Bulk modulus among crystals of four elements

Which of 8 crystals of four elements has a bulk modulus of 65 GPa, within 9 GPa? Candidates are calculated one after another with PET-OMAD-S in UPET 0.3.1. From earlier calculations, the mean nearest-neighbour distance of every candidate is already known:

<table>
<tr><th>candidate</th><th>structure</th><th>mean nearest-neighbour distance (Å)</th></tr>
<tr><td>AlIn2BiP2</td><td>P3m1</td><td>2.52</td></tr>
<tr><td>HfTiNbN3</td><td>P3m1</td><td>2.16</td></tr>
<tr><td>Mg2AgPdSb2</td><td>P-4m2</td><td>2.73</td></tr>
<tr><td>Pt2Sn2SeS7</td><td>Cm</td><td>2.42</td></tr>
<tr><td>Ti3Nb2CN4</td><td>R3m</td><td>2.13</td></tr>
<tr><td>CaLi4LaGe4</td><td>C2/m</td><td>2.66</td></tr>
<tr><td>TaWMoAs3</td><td>P3m1</td><td>2.55</td></tr>
<tr><td>TaVAl2O8</td><td>P2</td><td>1.84</td></tr>
</table>

In earlier results for crystals of four elements, crystals whose mean nearest-neighbour distance is larger mostly had a lower bulk modulus. The search follows this rule within the family.

1. The search opens with TaWMoAs3, whose bulk modulus comes out as 190 GPa.
2. Too high a value calls for a larger mean nearest-neighbour distance. The candidate Mg2AgPdSb2, with 2.73 Å, is calculated next and gives 69 GPa.

This crystal matches the target of 65 GPa and is the one that was looked for. The search ends after two runs.